At which share of P replaced by As does the lattice parameter a of TaNbP2 (Cm) come to 12.247 Å, to within 0.020 Å? We answer this question with r2SCAN calculations in VASP. The search is restricted to the settings at which runs can be performed, namely 0, 16.7, 50, 83.3 and 100 %.

At 16.7 %, the initial run gives 11.954 Å.

The result lies below the target. To learn in which direction to move, we make a second run at 0 % and obtain 11.898 Å.

The result moved away from the target. A run on the opposite side, at 50 %, yields 12.093 Å.

A straight line through the last two runs reaches the target at about 89 %. The nearest available setting is 83.3 %, which gives 12.200 Å.

From a linear estimate based on the last two runs, the target should be reached at about 98 %. The run at 100 %, the nearest possible setting, gives 12.245 Å.

This agrees with the target within the tolerance, and the search concludes.